In this section, 9 crystals that contain barium were searched for one with a formation energy of -1.9175 eV/atom to within 0.1000 eV/atom. The runs were made one after another with SevenNet-0 in SevenNet.

For each candidate, the volume per atom was available from previous calculations, as the table shows.

| candidate | structure | volume per atom (Å³) |
|---|---|---|
| Ba2LaTaO6 | R-3 | 16.6 |
| BaSr2Hf3O9 | P4/mmm | 14.4 |
| BaCaTi2O6 | Imm2 | 12.9 |
| BaAg2AsP | I4mm | 22.9 |
| Ba2SrCaCu4Bi4 | C2/m | 29.0 |
| BaSrPb2O6 | P4/mmm | 16.2 |
| Ba4SrO5 | I4/mmm | 21.3 |
| Ba2Hf3PbO9 | P4/mmm | 14.7 |
| BaSrHfNbO6 | F-43m | 14.3 |

In choosing among the candidates, use was made of earlier results for crystals that contain barium: those with a larger volume per atom had mostly shown a higher formation energy.

A first calculation, for BaAg2AsP, gave a formation energy of -0.5322 eV/atom.

This was too high, so a crystal with a smaller volume per atom was taken next: BaSrPb2O6, whose volume per atom was 16.2 Å³. It gave -1.6860 eV/atom.

A straight line through the two most recent results met the target at a volume per atom of about 14.9 Å³. Since Ba2Hf3PbO9 came nearest with 14.7 Å³, it was taken next and gave -3.1388 eV/atom.

The search concluded after three runs without identifying the crystal. The interval from 14.7 Å³ to 16.2 Å³ was where its volume per atom should have fallen, as judged from the results and the rule that had directed the search. None of the untried candidates had a value in that range. The closest value recorded was -1.6860 eV/atom, belonging to BaSrPb2O6.